This section finds, by r2SCAN+D3(BJ) calculations in VASP, the biaxial strain in the (100) plane at which the minimum direct gap of ZnCdBr2Cl2 (Cm) comes within 0.020 eV of 3.803 eV. Calculations are available only at 0, +1, +2 and +3 %.

An initial calculation at 0 % gives 3.977 eV.

Run 1 was placed at a boundary setting and returned a value above the target. All remaining candidates lie on one side of it. The next run, at +2 %, returned 3.792 eV.

This satisfies the tolerance for the target value 3.803 eV, and the search ends after two runs.